Finding the strain along [100] under uniaxial stress that gives W2Mo2Se3S5 (Pm) a target minimum direct gap

I wanted to find the strain along [100] under uniaxial stress at which the minimum direct gap of W2Mo2Se3S5 (Pm) reaches 1.21 eV, within 0.01 eV, using LDA calculations in PySCF 2.15.1. The geometries come from a prior relaxation with PBE+D3(BJ). Calculations can be carried out at -2.4, -1.2, 0, +1.2 and +2.4 % and at no other setting.

I started at 0 % and obtained 1.24 eV.

The value is above the target. To find the direction, I tried -2.4 %, which gave 1.18 eV.

A straight line through the last two runs reaches the target at about -1.2 %. The nearest available setting is -1.2 %, which gave 1.21 eV.

The result lies within the tolerance of the target, so no further runs are needed.